## Selecting from crystals that contain zinc by Young's modulus

Among 15 crystals that contain zinc, the search looks for a Young's modulus of 178 GPa, within 6 GPa. Each candidate receives its own calculation with SevenNet-l3i5 in SevenNet 0.13.0. Each candidate already has a calculated formation energy from earlier work, listed here:

```
candidate     structure  formation energy (eV/atom)
Mn3Zn4Ni           Cmmm                      −0.032
Zn5Hg2SeS6          R3m                      −0.579
ZnCd4O5            R-3m                      −1.051
ZnAl6SnN8            Pm                      −1.052
ZnCdSn2O6            R3                      −1.462
Mg2ZnCdO4        P4/mmm                      −1.820
Zn2Ge2AsP3           C2                      −0.206
Zn3CdSe2S2         P3m1                      −0.694
Mg2ZnSi2GeP6         Cm                      −0.235
Zn3Cd2Te3Se2         Cm                      −0.540
Zn3CdO4           Pm-3m                      −1.140
ZnHgSeS             R3m                      −0.437
MgSc2ZnAl2O8       Imm2                      −2.901
MgZnRh4O8         F-43m                      −1.069
ZnCdO2              R3m                      −1.170
```

For crystals that contain zinc, earlier results link a higher formation energy to a lower Young's modulus in most cases. The choice of the next candidate follows this trend.

The search starts with Mn3Zn4Ni, whose Young's modulus comes out at 115 GPa.

Since the value lies below the target, the search picks Zn3CdSe2S2, whose formation energy of −0.694 eV/atom is lower. It gives 54 GPa.

Zn3CdSe2S2 moves the result away from the target, which shows that the formation energy alone does not decide the outcome. Since the value lies below the target, the search picks Mg2ZnCdO4, whose formation energy of −1.820 eV/atom is lower. It gives 179 GPa.

The crystal therefore fits the target, which ends the search.